Among 16 crystals that contain indium, we looked for a crystal whose minimum direct gap came to 0.782 eV, to within 0.090 eV, running HSE06 in the unnamed plane-wave code for one candidate at a time. We did not relax the structures in these runs. That had been done beforehand with r2SCAN.

This was the mean atomic mass we already knew for each candidate:

```
candidate	structure	mean atomic mass (u)
Al3GaInAs5	R3m	64.0
GaInCdO4	R3m	51.6
Sc2Al2Ga2InN7	Imm2	35.4
Al2Ga2InN5	Imm2	37.8
Sc2AlInO6	P-6m2	32.8
InCuSe2	I-42d	84.1
GaIn4Sb2P3	Imm2	86.5
GaIn5SbP5	Pmm2	76.7
In3BiS6	P2_1/m	74.6
In2Sn3O6	I4/mmm	62.0
YIn4N5	I4/mmm	61.8
InBN2	R3m	38.4
AlGa2InSb4	P3m1	96.0
GaIn4Sb5	I-4m2	113.8
Sc3InN4	C2/m	38.2
CuInS2	I-42d	60.6
```

Earlier results for crystals that contain indium showed that those with a higher mean atomic mass mostly had a smaller minimum direct gap. We used that to guide the choice.

Our first calculation was for Al3GaInAs5 and gave a minimum direct gap of 1.320 eV.

That was too high, so the next crystal had a higher mean atomic mass. It was GaIn5SbP5, with 76.7 u, and it gave 0.749 eV.

So this was the crystal we had been looking for.